Among 8 crystals of the Cu3Au type, one with a transverse speed of sound of 2.105 km/s is sought. The tolerance is 0.040 km/s. Candidates are calculated one after the other with optB88-vdW in SIESTA.

The mean atomic mass needs no calculation here. The known values are listed below.

\begin{tabular}{lr}
\hline
candidate & mean atomic mass (u) \\
\hline
CoPt3 & 161 \\
TiPt3 & 158 \\
Al3Co & 35 \\
TiPd3 & 92 \\
TiZn3 & 61 \\
Pt3Pb & 198 \\
Pt3Sn & 176 \\
Al3Rh & 46 \\
\hline
\end{tabular}

Earlier results cover crystals of the Cu3Au type. In them, a lower transverse speed of sound usually accompanies a higher mean atomic mass. That trend guides which candidate comes next.

The search starts with TiPt3. The result is 2.504 km/s. This lies above the target. The search moves to a higher mean atomic mass. The candidate is Pt3Pb (198 u), and it gives 1.575 km/s. A straight line through the last two results puts the target at a mean atomic mass of about 175 u. Of the remaining candidates, Pt3Sn comes nearest, at 176 u. It gives 1.842 km/s. Drawn straight through the last two results, the line meets the target near 154 u in mean atomic mass. CoPt3 comes nearest of the rest, at 161 u. The value is 2.118 km/s. That is the crystal looked for. No further candidates are needed.